Goal: find the pressure at which the volume per atom of Hf3Nb3C4 (P3m1) is 13.981 Å³, give or take 0.040 Å³. The calculations are done with MACE-MPA-0 in MACE. The available settings are 0, 4, 8, 12 and 16 GPa, and no others can be run.

The first result, at 0 GPa, is 14.219 Å³. We know that pressure lowers the volume per atom. With the current value too high, that points toward 8 GPa, which comes out at 13.726 Å³. From a straight line through the last two points, the target should be at roughly 3.9 GPa. At 4 GPa, the nearest setting, we get 13.958 Å³. That lands within the tolerance, so we are done after three runs.